Which of 10 films that contain aluminium has an ionisation energy of 5.216 eV, within 0.100 eV? We calculate the ionisation energy for one candidate at a time, with PBE in Quantum ESPRESSO. The atomic positions and cells had been relaxed with PBEsol before these runs. For each candidate, earlier calculations provide the band gap. The following table collects them.

| candidate | crystal structure | film | band gap (eV) |
|---|---|---|---|
| AlInAsP(11-20) | R3m | 8.1 Å | 1.3 |
| Al3P2N(110) | – | 12 Å, N at the surface | 0.6 |
| NbAlO4(010) | Pnc2 | 11.5 Å | 3.0 |
| Y3Al3S2O7(11-20) | – | 8 Å, S at the surface | 3.2 |
| Al2BN3(10-10) | – | 8 Å, B at the surface | 3.3 |
| Al2SiO5(001) | Cmcm | 4.5 Å | 2.8 |
| Al2SbAs(11-20) | R3m | 8.4 Å | 0.8 |
| YAlN2(11-20) | P3m1 | 6.9 Å | 1.6 |
| Al7Sb2As5(110) | – | 14 Å, Sb at the surface | 0.3 |
| GaAlSb2(11-20) | R3m | 13.0 Å | 0.6 |

Among films that contain aluminium, a larger band gap mostly goes with a higher ionisation energy. Earlier results show this. It guides our choice.

First we calculate Al2BN3(10-10). Its ionisation energy is 6.451 eV.

The value is above the target. Next comes YAlN2(11-20), whose band gap is smaller at 1.6 eV. The result is 3.551 eV.

Linear estimate puts the band gap at about 2.6 eV, so Al2SiO5(001) (2.8 eV) is next. It gives 5.212 eV.

This crystal meets the target of 5.216 eV. The search ends after three runs.